The question is at which pressure the lattice parameter c of V2O3 (R-3c) reaches 13.9912 Å, within 0.0070 Å. This is answered by calculations with r2SCAN in VASP. It should be kept in mind that calculations are possible at 0, 3, 6 and 9 GPa and at no other settings.

Starting at 9 GPa, the result is 13.8991 Å. The value so far is too low. Since pressure usually shortens the lattice parameters, the next run uses 3 GPa, which gives 13.9897 Å. The target of 13.9912 Å is thus met within tolerance, and the search stops here.